**Finding the strain along [11-20] under uniaxial stress at which BN (P6_3/mmc) reaches a wanted band gap**

For BN (P6_3/mmc), we ask which strain along [11-20] under uniaxial stress gives a band gap of 3.089 eV, with a tolerance of 0.004 eV, and answer it with LDA runs in SIESTA. Runs can be performed at -0.8, 0, +0.8 and +1.6 %, but not at any intermediate setting.

At -0.8 %, the first result is 3.141 eV.

A value that is too high at an end setting leaves only one direction open. Moving that way, we try +0.8 % next and find 3.091 eV. That result meets the target of 3.089 eV within the tolerance, and we stop after two runs.